A crystal with a given density among crystals that contain cobalt

We look among 11 crystals that contain cobalt for a density of 9.42 g/cm³ within 0.30 g/cm³, calculating one candidate after another with SevenNet-l3i5 in SevenNet. Each candidate's mean atomic mass is known beforehand and given below.

```
candidate              mean atomic mass (u)
TiV3Co2Pd2Si4 (Pm)                       54
Al2CoO4 (spinel)                         25
AlCoAg (half-Heusler)                    65
CoNiSi4 (I4_1/amd)                       38
MnFe2Co5Pd4 (Pmm2)                       74
Co3PtSi4 (R3)                            61
MnFe2Co5Pt4 (Pmmm)                      103
Co2Ir2Si3Ge (Pm)                         82
CoNiPt2 (I-4m2)                         127
MnFeCo2Ni2Pd2 (Pmmm)                     70
La2CoCuO6 (R-3)                          50
```

For crystals that contain cobalt, earlier results link a higher mean atomic mass mostly to a higher density. The next candidate is picked accordingly.

Start with Co3PtSi4: 8.52 g/cm³.

Below the target, so a higher mean atomic mass is needed: MnFeCo2Ni2Pd2, at 70 u, gives 9.35 g/cm³.

So this crystal is the one sought.